### MnFe2Ni6Pd3 (Pm): finding the strain along [001] under uniaxial stress that gives the wanted volume per atom

The task: find the strain along [001] under uniaxial stress at which MnFe2Ni6Pd3 (Pm) has a volume per atom of 11.965 Å³, within 0.006 Å³. We use PBEsol in the unnamed code for each run. Pick from -1.5, -0.75, 0, +0.75 and +1.5 %. Those are the only settings we can run.

First run: at -0.75 %, we get 11.869 Å³. The last value was too low. Since stretching a crystal usually gives it more volume, the right move is toward +0.75 %. The result there is 11.930 Å³. Draw a straight line through the last two results. It hits the target near +1.61 %. We run at +1.5 %, the closest setting we have, and get 11.962 Å³. That is within the tolerance, so the search stops here.